A target density of states near the Fermi level among crystals that contain tungsten

We have 8 crystals that contain tungsten. We want one whose density of states near the Fermi level is 0.37 states/eV per atom, give or take 0.02 states/eV per atom. Candidates are calculated one by one with LDA in SIESTA. Before these calculations, each crystal structure had been relaxed with PBEsol.

The known values of mean atomic mass for the candidates are as follows.

```
candidate,mean atomic mass (u)
TiWC (P3m1),81.2
CoAgW4 (R-3m),150.4
VWN (P4/nmm),82.9
VWCN (P3m1),65.2
WSi2 (I4/mmm),80.0
TaWSe4 (Cmmm),113.4
VWSe4 (Cmmm),91.8
VWSi4 (P4/mmm),57.9
```

Earlier work on crystals that contain tungsten helps here. In those crystals, the density of states near the Fermi level mostly rises as the mean atomic mass rises. So we pick candidates accordingly.

1. Our first choice is WSi2. The calculation gives 0.08 states/eV per atom.
2. That is too low. So we pick a crystal with a higher mean atomic mass: TaWSe4, whose mean atomic mass is 113.4 u. It gives 0.66 states/eV per atom.
3. A straight line through the last two results puts the target at a mean atomic mass of about 96.7 u. Of the candidates left, VWSe4 comes nearest, at 91.8 u, and it gave 0.82 states/eV per atom.
4. Against the rule of thumb, VWSe4 takes us further from the target. The mean atomic mass is clearly not the only factor. We keep going. A lower mean atomic mass should bring the value down. So we try TiWC, at 81.2 u. The result is 0.36 states/eV per atom.

So this crystal is the one sought. We stop here.